**Selecting one of the crystals of space group P4/mmm that contain lead by its bulk modulus**

This section describes how I searched 10 crystals of space group P4/mmm that contain lead for a bulk modulus of 49.47 GPa (within 6.00 GPa), computing the bulk modulus for each candidate in turn with PBE in CP2K 2026.2.

From earlier calculations, I have the following values of formation energy for the candidates.

```
candidate   formation energy (eV/atom)
NbAlPb2O6                      -2.1123
CsPbICl2                       -1.4362
HfNbPb2O6                      -2.2743
Sr2TiPbO6                      -2.3058
LaSnPb2                        -0.4688
YPbPS                          -1.0752
CaCu2PbSe4                     -0.5487
ZrPbSeO2                       -1.8472
Li2InPb                        -0.2699
HfTiPb2O6                      -2.4328
```

I picked the next candidate using a trend seen in earlier results for crystals of space group P4/mmm that contain lead, where those with a higher formation energy mostly have a lower bulk modulus.

For the first candidate, HfNbPb2O6, the calculation gives 169.96 GPa. To bring the result down, I turned to CaCu2PbSe4, which has a higher formation energy of -0.5487 eV/atom. Its result is 46.43 GPa. That is within the tolerance of the target, and I stopped the search at this crystal.